The task was to find the share of Ni replaced by Al that brought the lattice parameter c of Ni6SiGe (P4/mmm) to 6.6171 Å, within 0.0200 Å. Each run was a PBEsol calculation done in VASP. We restricted ourselves to 0, 4.17, 8.33 and 16.67 %, because no calculations could be carried out at any other setting.

The first run, at 8.33 %, gave 6.8453 Å. We were above the target and did not yet know the direction, so we tested 0 %. The result was 6.9888 Å. Using a linear estimate from the last two runs, we expected the target at about 21.6 %. The run at 16.67 %, the nearest available setting, gave 6.6223 Å. That result fell within the tolerance of the target, and we ended the search after three runs.